### Determination of the biaxial strain in the (010) plane at which BN (Fmm2) attains a target minimum direct gap

The question addressed here was at which biaxial strain in the (010) plane the minimum direct gap of BN (Fmm2) would equal 4.51 eV to within 0.02 eV. It was answered with rev-vdW-DF2 calculations in VASP 6.6.1. The grid of settings comprised -2.4, -1.2, 0, +1.2 and +2.4 % only.

At −2.4 %, the initial calculation yielded 4.68 eV. The starting run was made at the end of the available range, and its value was too high. Only settings on one side were left, and 0 % was tried next. It gave 4.50 eV. The target was met at 0 %, where the calculation gave 4.50 eV. The setting at which exactly 4.51 eV would be reached, interpolated between the runs, was about −0.13 %.